It is to be determined which of 11 crystals that contain silicon reaches a formation energy of -0.5372 eV/atom, with a tolerance of 0.1000 eV/atom. The calculations are run one candidate at a time in VASP, with PBEsol.

From earlier calculations, the following values of volume per atom are available for the candidates:

| candidate | structure | volume per atom (Å³) |
|---|---|---|
| HfSiGePbO8 | Imm2 | 10.9 |
| TiSiSnC | Pmm2 | 17.0 |
| CoPt6IrSi8 | Cm | 14.3 |
| CoPtRuSi6 | P-3m1 | 14.4 |
| Ti2NbSiC4 | P3m1 | 12.4 |
| Co3PdSi8 | Cmmm | 13.2 |
| Si4GeSn2C | Pm | 20.8 |
| WSiO5 | Pm | 13.5 |
| Nb2W2Si3Ge | Pmm2 | 15.3 |
| Si8Sn3C | Cm | 21.0 |
| ZrSi7C8 | P3m1 | 11.0 |

The candidates were chosen with the help of a trend seen in earlier results for crystals that contain silicon: where the volume per atom is larger, the formation energy is mostly higher as well.

The first candidate is TiSiSnC, for which 0.4107 eV/atom is obtained. The value lies above the target, and a candidate with a smaller volume per atom is taken: WSiO5 (13.5 Å³), which gives -2.2396 eV/atom. Fitting a straight line to the last two results gives a volume per atom of about 15.7 Å³. So Nb2W2Si3Ge is next, at 15.3 Å³. Its result is -0.2250 eV/atom. Following a straight line through the last two results, a volume per atom of about 15.0 Å³ should fit. CoPtRuSi6, with 14.4 Å³, is the nearest remaining and gives -0.4797 eV/atom. The search is complete at this point. The crystal sought is this one, found after four runs.